### The transverse speed of sound of CdO (rock salt) as a function of share of Cd replaced by Mg

The question taken up next concerns CdO (rock salt): which share of Cd replaced by Mg gives it a transverse speed of sound of 2.65 km/s, to within 0.10 km/s? It is settled by calculations with PET-MAD-S 1.6 in UPET 0.3.1. Calculations are available at 0, 25, 50, 75 and 100 % and at no other settings.

At 25 %, the starting point, the result is 2.94 km/s.

With only one value, and that one above the target, the direction of the next step is not yet known. A run at 50 % is therefore added, giving 3.49 km/s.

Going in the opposite direction, to 0 %, gives 2.59 km/s, since the previous step had led the wrong way.

That is close enough to the target of 2.65 km/s, so no further run is needed.